# Choosing the biaxial strain in the (001) plane that gives Si11Sn (P-4m2) a target maximum zone-centre phonon frequency without LO shift

In this exercise we ask at which biaxial strain in the (001) plane the maximum zone-centre phonon frequency without LO shift of Si11Sn (P-4m2) reaches 481.9 cm⁻¹, within 1.0 cm⁻¹. We answer it with r2SCAN calculations in VASP. For this exercise, a calculation can be done at 0, +1, +2 and +3 %, but not in between or beyond these values.

We start at +2 %. The result is 489.6 cm⁻¹.

Too high so far. To see which way the value moves, we make a second run at 0 %, which gives 503.9 cm⁻¹.

From the last two results, a straight line suggests about +3.1 %. So we try +3 %, the nearest available setting. The result is 482.4 cm⁻¹.

This meets the target of 481.9 cm⁻¹ within the tolerance, which took three runs in all.